### Determination of the pressure that yields a prescribed lattice parameter b in TaVMoSi6 (P2)

Calculations with CHGNet 0.3.0 in the chgnet package are used to find the pressure for which TaVMoSi6 (P2) attains a lattice parameter b of 6.485 Å, to within 0.002 Å. The settings considered here are restricted to 0, 1.5, 3 and 6 GPa.

The search is begun at 0 GPa, where 6.525 Å is found.

It is known that pressure usually shortens the lattice parameters. With the current value too high, the calculation was therefore repeated at 3 GPa, which yielded 6.505 Å.

A linear estimate from the last two runs places the target near 6.0 GPa. The closest setting available is 6 GPa, and it yields 6.485 Å.

This lies within the tolerance, and the search was concluded after three runs.

All runs described above are listed in the table below in the order in which they were performed.

```
pressure (GPa)  b (Å)
0               6.525
3               6.505
6               6.485
```